Calculations with PET-OMat-S in UPET 0.3.1 are used to find out at which biaxial strain in the (001) plane the density of GeSnTe2 (P4/mmm) equals 5.817 g/cm³, within 0.020 g/cm³. Only the following settings are available for runs: 0, +1, +2 and +3 %.

We begin at 0 % and obtain 6.168 g/cm³.
Here stretching a crystal usually lowers its density. With the value so far too high, that places the next run at +1 %, and the result there is 6.051 g/cm³.
Drawing a straight line through the last two results, we expect the target near +3.0 %. We run at +3 %, the closest setting available, and obtain 5.824 g/cm³.
That is within the tolerance, and the search is complete.